The question here is which of 17 crystals that contain palladium has a transverse speed of sound of 2.26 km/s, within 0.06 km/s. We calculate the transverse speed of sound for one candidate at a time, using PBEsol in the unnamed plane-wave code.

For every candidate we already know the mean atomic mass, as listed below.

```
candidate            mean atomic mass (u)
Pd5Mo (P-62m)                       104.7
InAuPd2 (P-3m1)                     131.2
Pd3PtSe8 (R-3)                       95.5
BaPd5 (P6/mmm)                      111.6
NiPdSn2 (P-3m1)                     100.6
NiPdSiGe (Pmc2_1)                    66.5
ScPd7As2 (I4/mmm)                    94.0
PdPtSn8 (C222)                      125.1
PdGe (Pnma)                          89.5
HfTiPd6 (P4/mmm)                    108.1
Ti4PdPt3Ge4 (P-43m)                  97.8
Y3Zn2Pd (P4/mmm)                     84.0
NiPdSi2 (Pmm2)                       55.3
AlPd (R-3m)                          66.7
InCu4Pd (F-43m)                      79.2
Fe2Ni5Pd (I4/mmm)                    63.9
MnCo5Pd2 (I4/mmm)                    70.3
```

In crystals that contain palladium, as earlier results show, the transverse speed of sound mostly decreases as the mean atomic mass becomes higher. This served as our guide in the search.

We start with AlPd, which gives 2.76 km/s. Since the value is too high, the next choice is PdGe, with a higher mean atomic mass of 89.5 u. Its result is 2.34 km/s. A linear estimate from the last two results gives a mean atomic mass of about 93.8 u. The closest remaining candidate is ScPd7As2, at 94.0 u. It gives 2.23 km/s. This is within the tolerance of the target value, so this crystal is the one we wanted and no further candidates need to be checked.